Which of the crystals of three elements comes closest to the wanted formation energy

This search runs through 12 crystals of three elements to find a formation energy of −1.3558 eV/atom, allowing 0.1000 eV/atom. Calculations with SevenNet-0 in SevenNet are done for one crystal at a time.

Earlier calculations give the mean nearest-neighbour distance for every candidate. The values are as follows.

```
candidate          mean nearest-neighbour distance (Å)
Zn5CdO6 (R3)                                      2.02
SnCO4 (P2)                                        1.53
MgPt4Sn (F-43m)                                   2.82
TaCo2Mo (Pmmm)                                    2.61
AlIn4Sb5 (I-4)                                    2.79
NbRh6Mo (P-6m2)                                   2.72
Ni4Si3Ge (R3)                                     2.39
LuGaO3 (C2/m)                                     1.93
LiRuN (P6_3mc)                                    2.10
LiCo2Si (Heusler)                                 2.37
PdPtSi2 (Pmn2_1)                                  2.45
LuYO3 (P3m1)                                      2.25
```

Earlier results for crystals of three elements show that those with a larger mean nearest-neighbour distance mostly have a higher formation energy. This guides the choice. For the first candidate, LiCo2Si, the calculated formation energy is −0.4110 eV/atom. The result exceeds the target. The next candidate should have a smaller mean nearest-neighbour distance, and Zn5CdO6, at 2.02 Å, is chosen. It yields −1.3877 eV/atom. This crystal is the one sought, and the search ends.